BiO2 (P4_2/mnm): setting the lattice parameter c by pressure

At what pressure does the lattice parameter c of BiO2 (P4_2/mnm) reach 3.5626 Å, within 0.0020 Å? Calculations with MACE-MPA-0 in MACE 0.3.16 answer this. Only a limited set of settings is available. It consists of 0, 2, 4 and 8 GPa.

The search begins at 4 GPa, with a result of 3.5437 Å. Our value is too low. Because pressure usually shortens the lattice parameters, the search moves toward 2 GPa. That run gives 3.5522 Å. By a straight line through the last two points, the target lies at about -0.4 GPa. The run at 0 GPa, the nearest setting, gives 3.5617 Å. The result matches 3.5626 Å within the tolerance. We stop here.